## Locating a target ionisation energy among films with (100) faces that contain oxygen

One at a time, candidates from 12 films with (100) faces that contain oxygen are calculated with PBE in VASP until one shows an ionisation energy of 5.9 eV, within 0.2 eV. Earlier calculations give the mean nearest-neighbour distance of each candidate, as listed below.

| candidate | crystal structure | film | mean nearest-neighbour distance (Å) |
|---|---|---|---|
| LiMnAsO4(100) | I-4 | 12.4 Å | 1.7952 |
| NbGaO4(100) | Cmmm | 13.1 Å | 1.8866 |
| Na2Ag2TeO(100) | Cmm2 | 16.3 Å | 2.2085 |
| GeO2(100) | rutile | 11.2 Å | 1.8775 |
| ZrSiO4(100) | I-4m2 | 3.8 Å | 1.7750 |
| YZnAsO(100) | P4/nmm | 7.9 Å | 2.3140 |
| HfO2(100) | rutile | 12.1 Å | 2.0290 |
| LaCuTeO(100) | P4/nmm | 4.2 Å | 2.3826 |
| ScTaO4(100) | Cmmm | 6.7 Å | 1.9028 |
| Mg3Zn2O5(100) | C2/m | 4.4 Å | 1.9085 |
| InCu3O2(100) | P2 | 4.6 Å | 1.9238 |
| Na4ZrCO6(100) | C2 | 14.0 Å | 1.8256 |

Earlier results for films with (100) faces that contain oxygen show that those with a larger mean nearest-neighbour distance mostly have a lower ionisation energy. This relation guides the choice among the candidates. The calculation for the first candidate, ZrSiO4(100), yields 7.3 eV. The value exceeds the target, so the search moves to a larger mean nearest-neighbour distance, taking Mg3Zn2O5(100) (1.9085 Å). Its result is 4.3 eV. A straight line through the last two results suggests a mean nearest-neighbour distance near 1.8373 Å. Na4ZrCO6(100), at 1.8256 Å, is the nearest remaining candidate and yields 4.4 eV. The result is too low. The next candidate therefore has a smaller mean nearest-neighbour distance: LiMnAsO4(100), at 1.7952 Å, which gives 6.0 eV. The value matches 5.9 eV within the tolerance, so this is the crystal sought.